### Selection of a crystal by formation energy from crystals that contain tellurium

We sought, among 10 crystals that contain tellurium, a crystal with a formation energy of -0.30 eV/atom to within 0.04 eV/atom. Candidates were calculated one after another with PET-OMAD-S using UPET.

The candidates and their previously known mean atomic mass are as follows.

| candidate | structure | mean atomic mass (u) |
|---|---|---|
| BiTeS | C2/m | 122.88 |
| Hg2TeS | R-3m | 140.21 |
| MgHgTe2 | I-42d | 120.02 |
| Li2Nb3TeS6 | Amm2 | 51.05 |
| Cd4TeSe2S | P-42m | 95.91 |
| Sn5Te4Se | I4/mmm | 118.29 |
| LiZnPTeSe3 | P1 | 66.83 |
| NaLiTe2 | P3m1 | 71.28 |
| CdHgTeSe | R3m | 129.89 |
| Y3CuTeSeS3 | P-6 | 70.33 |

The choice of candidates was guided by earlier results for crystals that contain tellurium, in which a higher mean atomic mass mostly goes with a higher formation energy. The first candidate, LiZnPTeSe3, gives a formation energy of -0.41 eV/atom. Since the result is too low, NaLiTe2, whose mean atomic mass is higher at 71.28 u, was calculated next, giving -0.66 eV/atom. The result for NaLiTe2 runs counter to the rule of thumb, and the mean atomic mass therefore cannot be the only consideration. As the result falls short of the target, we turned to a crystal with a higher mean atomic mass, namely Cd4TeSe2S (95.91 u), which yields -0.52 eV/atom. Fitting a straight line to the last two points, the target corresponds to a mean atomic mass near 134.61 u. CdHgTeSe, at 129.89 u, is the nearest candidate left and yields -0.31 eV/atom. With the tolerance met, this crystal is identified as the one sought.